It is to be determined at which pressure the density of SrHfAl2O6 (R32) is 6.684 g/cm³, with a tolerance of 0.030 g/cm³. SevenNet-l3i5 calculations in SevenNet are used for this. Runs are possible at 0, 4, 8 and 16 GPa and at no other settings.

A first run was made at 16 GPa, giving 7.230 g/cm³.

With the value so far being too high, the search is moved towards 8 GPa, because pressure raises the density. This run gives 6.979 g/cm³.

Drawing a straight line through the last two results gives about -1.4 GPa for the target. At 0 GPa, the nearest setting available, 6.674 g/cm³ was found.

As the target is reached within the tolerance, the search is stopped. Three runs were made in all.

All completed runs are given in the following table, listed in the order in which they were made.

```
pressure (GPa)  density (g/cm³)
16                        7.230
8                         6.979
0                         6.674
```